# Searching crystals of space group Ama2 for a chosen band gap on the k-point mesh

The aim is to find, among 10 crystals of space group Ama2, a crystal with a band gap on the k-point mesh of 0.42 eV, allowing 0.05 eV. Calculations with r2SCAN in VASP are done for one candidate after another. The crystal structures entering these calculations had been relaxed with PBE+U in a prior step. A gap below 0.1 eV counts as zero. The following table gives the mean atomic mass, already available for all candidates.

<table>
<tr><th>candidate</th><th>mean atomic mass (u)</th></tr>
<tr><td>V3Fe2PbO8</td><td>42.8</td></tr>
<tr><td>Co2Ag2Ge2O7</td><td>45.5</td></tr>
<tr><td>Fe2PbSb3O8</td><td>58.0</td></tr>
<tr><td>V3CrO4F4</td><td>28.7</td></tr>
<tr><td>V3MnO4F4</td><td>29.0</td></tr>
<tr><td>Cr2SnO4</td><td>41.0</td></tr>
<tr><td>SrMnSn2O7</td><td>44.7</td></tr>
<tr><td>Cr2PbO4</td><td>53.6</td></tr>
<tr><td>Co2PbSb3O8</td><td>58.5</td></tr>
<tr><td>Na2Co2Si2O7</td><td>25.5</td></tr>
</table>

Earlier results for crystals of space group Ama2 show that those with a higher mean atomic mass mostly have a smaller band gap on the k-point mesh. This trend guides the choice among the candidates.

The first candidate is Co2PbSb3O8, and its band gap on the k-point mesh comes out as 0.00 eV.

As the value is too low, the next candidate should have a lower mean atomic mass. For Cr2PbO4, with 53.6 u, the calculation gives 0.00 eV.

Being below the target, this result leads us to Co2Ag2Ge2O7, which has a lower mean atomic mass of 45.5 u. The calculation returns 0.44 eV.

The search thus ends with this crystal, which matches the target of 0.42 eV within the tolerance. In total it took three runs.